At which shear strain between [001] and [010] does the minimum optical phonon frequency of GeO2 (Pbcn) reach 192.19 cm⁻¹, within 1.00 cm⁻¹? We answer this with rigid-ion Morse calculations in LAMMPS. We can run the calculation only at 0, +1.8, +3.6 and +5.4 %.

We start the search at 0 %, which gives 195.89 cm⁻¹. An extreme setting starts the search, and its result exceeds the target. This leaves candidates on one side only. Among them, +3.6 % comes next and gives 178.14 cm⁻¹.

The target lies between the results at 0 % and at +3.6 %, so we run next at +1.8 %, between the two. It gives 188.89 cm⁻¹. The target 192.19 cm⁻¹ falls between the results for 0 % and +1.8 %, which neighbour each other among the settings. Since neither result lies within the tolerance, the search ends with +1.8 % as the closest setting, at 188.89 cm⁻¹. A straight line between the two results reaches the target near +1.0 %.